The task is to find, among 11 carbon-doped crystals, one with a maximum gap near the Fermi level of 2.3 eV within 0.1 eV. Each candidate is calculated in turn with PBE in Quantum ESPRESSO.

For each candidate, earlier calculations provide the distance to the site's neighbours:

| candidate | crystal structure | defect | mean distance to neighbours (Å) |
|---|---|---|---|
| SiGeN2O | Cm | C-doped, cell of 30 atoms | 1.87 |
| Ga3As2P | P3m1 | C-doped, cell of 24 atoms | 2.07 |
| Mg2SiGeN4 | Pc | C-doped, cell of 32 atoms | 2.06 |
| Ge2SiN4 | P2_1/m | C-doped, cell of 28 atoms | 1.86 |
| Si3N4 | I-43d | C-doped, cell of 28 atoms | 1.83 |
| Ca3BN3 | P4/mmm | C-doped, cell of 28 atoms | 1.43 |
| Sc3InN4 | Fmmm | C-doped, cell of 32 atoms | 2.29 |
| ScAlN2 | R-3m | C-doped, cell of 28 atoms | 2.17 |
| Si5Ge7N16 | P1 | C-doped, cell of 28 atoms | 1.88 |
| Al4P3N | P-43m | C-doped, cell of 32 atoms | 1.99 |
| BN | I-4m2 | C-doped, −2% biaxial strain in the (001) plane, cell of 32 atoms | 1.57 |

Among carbon-doped crystals, a larger distance to the site's neighbours has mostly gone with a smaller maximum gap near the Fermi level in earlier results, so the search uses this as a guide.

Candidate one, C-doped Ga3As2P, has a maximum gap near the Fermi level of 0.4 eV. Since the value is too low, the search moves to a smaller distance to the site's neighbours. The choice is C-doped BN (1.57 Å), which gives 3.8 eV. By a linear estimate from the last two results, the target lies at a distance to the site's neighbours near 1.79 Å. Closest among the rest is C-doped Si3N4, at 1.83 Å, which gives 2.3 eV. Since this result meets the target within the tolerance, this crystal is the answer.